This search asks which of 13 crystals that contain rubidium reaches an electronic permittivity of 2.97, within 0.04. The electronic permittivity is computed for a single candidate at each step, with PBE in the unnamed code.

Here is the band gap of each candidate, as found in earlier calculations.

```
candidate            structure  band gap (eV)
Rb2SnBr3Cl3               Fmm2           1.68
Cs3RbPt2Cl12             P-4m2           1.99
Rb2SnBrCl5                I4mm           2.17
RbCl                 rock salt           4.83
Cs2RbCl3                I4/mmm           4.79
RbGaF4                   I-4m2           5.39
Rb2BrF                  P4/mbm           3.59
RbK5S6                    Amm2           1.46
Rb2PtF6                  P-3m1           2.61
Cs2Rb3KBr6                Cmmm           3.98
RbZnF3        cubic perovskite           3.70
RbF                  rock salt           5.51
Rb2SnBr5Cl                I4mm           1.41
```

We let earlier results for crystals that contain rubidium guide the choice. In those, the ones with a larger band gap mostly have a lower electronic permittivity.

The search begins with Rb2BrF, which gives 2.40.

We need to go up, so we try a smaller band gap: Rb2SnBr5Cl at 1.41 eV, which gives 3.17.

A straight line through the last two results puts the target at a band gap of about 1.98 eV. Of the crystals left, Cs3RbPt2Cl12 comes nearest, at 1.99 eV, and gives 2.94.

With this result within the tolerance, we have found our crystal after three runs in total.